It is asked which of 15 crystals that contain silver has a mean nearest-neighbour distance of 2.951 Å, within 0.030 Å. The mean nearest-neighbour distance is calculated with PET-MAD-S 1.6 in UPET for one candidate at a time. Values of the mean atomic mass, known beforehand for every candidate, are collected in the following table.

```
candidate   structure  mean atomic mass (u)
GaAgSeS           P-4                 72.16
RbKAlAgF6       F-43m                 37.34
GaAgTe2        I4/mcm                108.20
NbAgRu2       Heusler                100.73
Cu2AgAsS4         I-4                 54.77
ZnGaAgSe3          Cm                 79.98
LiAlAg2         Pm-3m                 62.42
ScInAg2       Heusler                 93.88
CaZrAg2Pb2      P-62m                126.91
AlAg8          I4/mmm                 98.88
Nb3AgPtW3        Pmmm                141.65
MgAg2GeS4         I-4                 55.11
Cu2AgAu        I4/mmm                107.98
LaTa2AgO7       I-4m2                 65.52
NaScAg2As2      P-62m                 72.26
```

The selection makes use of the observation, from earlier results for crystals that contain silver, that a higher mean atomic mass is mostly accompanied by a larger mean nearest-neighbour distance.

The search begins with RbKAlAgF6, and its mean nearest-neighbour distance is found to be 2.107 Å.

To raise the result, a crystal with a higher mean atomic mass is required, and CaZrAg2Pb2, with 126.91 u, is selected. It gives 2.938 Å.

This crystal meets the target of 2.951 Å within the tolerance and is thus the one that was sought. The search required two runs.